### LiNbO3 (C2/m): setting the minimum direct gap by biaxial strain in the (010) plane

The task for LiNbO3 (C2/m) is to find the biaxial strain in the (010) plane that brings its minimum direct gap to 3.683 eV, within 0.010 eV, using PBE calculations in Quantum ESPRESSO 7.5. Only -2.25, -1.5, -0.75 and 0 % are available as settings for the runs.

A first run is made at 0 % and gives 3.772 eV. With the starting run at the edge of the range and its value too high, all remaining candidates lie on one side. Result for -0.75 %: 3.753 eV. Still short of the target, though the direction was right. Next is -1.5 %, with 3.725 eV. From the last two runs, a linear estimate gives roughly -2.63 %. The closest setting that can be run is -2.25 %, and it yields 3.659 eV. Between the neighbouring settings -2.25 % and -1.5 % the result passes 3.683 eV, but neither run lands within tolerance. Best available is -2.25 % (3.659 eV). Interpolating linearly gives about -1.98 %.